**Biaxial strain in the (001) plane required for a given volume per atom of In4Ag3 (I4/mmm)**

Calculations with LDA in VASP determine which biaxial strain in the (001) plane brings the volume per atom of In4Ag3 (I4/mmm) to 19.906 Å³, within 0.050 Å³. Only the settings -3, -1.5, 0, +1.5 and +3 % are accessible to the calculations.

Run 1 is made at -3 %. Result: 19.342 Å³. The current value is too low. Since stretching a crystal usually gives it more volume, the next run moves to 0 %, which gives 19.877 Å³. This is within the tolerance of the target, and the search stops after two runs.